Search of crystals that contain thallium for a specified value of basal-plane lattice thermal conductivity at 300 K

From a set of 11 crystals that contain thallium, a crystal with a basal-plane lattice thermal conductivity at 300 K of 1.74 W/(m K) is sought, with a tolerance of 0.20 W/(m K). The basal-plane lattice thermal conductivity at 300 K is computed for one candidate at a time using PBEsol in VASP 6.6.1. The table below lists the previously calculated transverse speed of sound for each of the candidates.

```
candidate           transverse speed of sound (km/s)
InTlS2 (R-3m)                                   1.93
YTlS2 (R-3m)                                    2.23
RbTlO2 (R-3m)                                   1.93
TlBiS2 (R-3m)                                   1.81
YTlSe2 (R-3m)                                   1.97
NaTlO2 (R-3m)                                   2.30
TlAgHg2Te4 (I-42m)                              1.34
InTlSe2 (I4/mcm)                                1.43
YTlTe2 (R-3m)                                   1.77
TlBiTe2 (R-3m)                                  1.60
AlTlAsP (R3m)                                   2.37
```

In earlier results for crystals that contain thallium, those with a higher transverse speed of sound have mostly shown a higher basal-plane lattice thermal conductivity at 300 K. The search makes use of this relation when selecting candidates.

For InTlS2, the first crystal considered, the calculation gives 1.36 W/(m K).

As the result is too low, a candidate with a higher transverse speed of sound is taken next. For YTlSe2 (1.97 km/s), the calculation gives 1.73 W/(m K).

This is the crystal that was sought, and the search concludes here.